## Finding the biaxial strain in the (0001) plane that gives MgZnTe2 (P3m1) a chosen volume per atom

For MgZnTe2 (P3m1), the question is which biaxial strain in the (0001) plane brings the volume per atom to 29.8 Å³ within 0.1 Å³. Calculations with PBE+D3 in VASP 6.6.1 were used to find out. Because the available runs cover just -2.4, -1.2, 0, +1.2 and +2.4 %, the question can only be answered to the resolution of these settings.

The search began with a run at -1.2 %, giving 30.3 Å³. It is known that stretching a crystal usually gives it more volume. As the result up to this point was too high, this pointed towards -2.4 %, which gave 29.8 Å³. This is within the tolerance, so the search ended here.